At which strain along [111] under uniaxial stress does the minimum optical phonon frequency of SiGe (zinc blende) reach 417.66 cm⁻¹, within 0.50 cm⁻¹? We answer this with LDA calculations in CP2K. You can only run the calculation at the following settings: -2, -1, +1 and +2 %.

At +1 %, the first calculation gives 410.78 cm⁻¹. That is too low. One run does not show which way to go, so the second run is at −1 %. It gives 417.77 cm⁻¹. This is within the tolerance, so the search ends here.